**Search among crystals that contain germanium for a given volume per atom**

The aim is to find which of 10 crystals that contain germanium has a volume per atom of 14.264 Å³, within 0.600 Å³. The volume per atom is calculated for one candidate at a time with r2SCAN+rVV10 in VASP 6.6.1. For each candidate, the mean atomic mass is available in advance:

| candidate | structure | mean atomic mass (u) |
|---|---|---|
| MgGe4SnO6 | Pmm2 | 44.13 |
| In4GeTe6S | P-3m1 | 110.80 |
| GePb | P3m1 | 139.91 |
| MgGeSn2N4 | C2 | 48.80 |
| GeSnO2 | P4mm | 55.83 |
| GeSnS2 | P2_1/c | 63.86 |
| MgCdGe2O4 | P4mm | 43.25 |
| GeSnTeSe | Pm | 99.48 |
| SiGe3 | P-3m1 | 61.49 |
| GeBi2Sb2I2 | R-3m | 141.13 |

Earlier results for crystals that contain germanium show that those with a higher mean atomic mass mostly have a larger volume per atom. This guides the choice of the next candidate.

The first calculation, for GeSnO2, yields a volume per atom of 15.332 Å³.

The result is too high, so the next candidate has a lower mean atomic mass: MgGeSn2N4, at 48.80 u. It gives 14.476 Å³.

The value falls inside the tolerance. This is the crystal the search was for.